Which crystal has a minimum direct gap of 6.04 eV, within 0.20 eV? There are 11 crystals that contain silicon to choose from. We calculate the minimum direct gap for one at a time, with PBE+D3(BJ) in GPAW. The atomic positions and cells had already been relaxed with PBE. For every candidate we already know the mean atomic mass. The table gives it.

```
candidate   structure  mean atomic mass (u)
Si2CO6           C222                  18.2
SnSiO4             Cc                  35.1
Si3GeO8          C2/m                  23.7
SiSnC2         P6_3mc                  42.7
ZnSiAsP    I2_12_12_1                  49.8
SiO2           P3_221                  20.0
ZnSiN2            R3m                  30.4
Si2GeSnO8          P1                  31.3
SiGe3N4O2          P1                  33.4
SiO2           C222_1                  20.0
In2SiGeO7          Cm                  40.2
```

To choose, we look at earlier results for crystals that contain silicon. There, a smaller minimum direct gap mostly goes with a higher mean atomic mass. The search begins with Si2GeSnO8, which gives 2.96 eV. This is too low. So we pick a crystal with a lower mean atomic mass: Si2CO6, with 18.2 u. It gives 6.08 eV. This crystal meets the target of 6.04 eV. We stop after two runs.